## Finding the share of S replaced by Bi that gives NbMoSe2S2 (P-6m2) a chosen lattice parameter a

The aim is to find the share of S replaced by Bi that gives NbMoSe2S2 (P-6m2) a lattice parameter a of 3.313 Å, to within 0.001 Å. Runs with r2SCAN+D3(BJ)-ATM in the unnamed plane-wave code settle the question. Runs are available only at the following settings: 0, 5.56, 12.5 and 25 %.

The first run, at 5.56 %, gives 3.327 Å. The value is above the target, and a single run cannot tell the direction. A second run at 25 % gives 3.342 Å. That moved away from the target. The next run therefore goes to the other side, to 0 %, and gives 3.313 Å. This result is close enough to the target of 3.313 Å, and the search stops after three runs.